I looked for the biaxial strain in the (001) plane at which the volume per atom of Ga2InSbN2 (Imm2) comes to 17.76 Å³, within 0.04 Å³, using MACE-MPA-0 in MACE. The setup allows runs at -2, -1, 0, +1 and +2 % and at no other settings.

Run one, at 0 %: 17.43 Å³.

The value so far is too low. Since stretching a crystal usually gives it more volume, the next run was +1 %, which gave 17.61 Å³.

Drawing a straight line through the last two results puts the target near +1.8 %. I ran the nearest setting, +2 %, and got 17.79 Å³.

This lies within the tolerance of the target, which ends the search.